Which of 12 crystals of three elements has a shear modulus of 130.34 GPa, within 4.00 GPa? I calculated the shear modulus with PET-MAD-S 1.6 in UPET, one candidate at a time.

The table below lists the mean nearest-neighbour distance of each candidate, taken from earlier calculations.

| candidate | structure | mean nearest-neighbour distance (Å) |
|---|---|---|
| AgSbS | Pnma | 2.467 |
| Y2Al3As2 | C2/m | 2.733 |
| Ta4CN | P-3 | 2.161 |
| HfTiSe4 | Imma | 2.592 |
| HfMoC2 | P4/mmm | 2.232 |
| Ti3AlGe | Pm-3m | 2.523 |
| TaRuP2 | Pmm2 | 2.458 |
| BeSnAs2 | R3m | 2.397 |
| La4Bi3Sb | Pm-3m | 3.314 |
| In2SbP | Cm | 2.627 |
| TaNbN2 | P-3m1 | 2.203 |
| NbRuGe | P-6m2 | 2.608 |

For crystals of three elements, earlier results indicate that a larger mean nearest-neighbour distance mostly goes with a smaller value of shear modulus, and I chose the candidates with this in mind. I started with BeSnAs2, which gives 40.00 GPa. That is too low, so I turned next to a crystal with a smaller mean nearest-neighbour distance: Ta4CN, whose mean nearest-neighbour distance is 2.161 Å. It gives 128.84 GPa. I therefore take this crystal as the answer to the search, after two runs in total.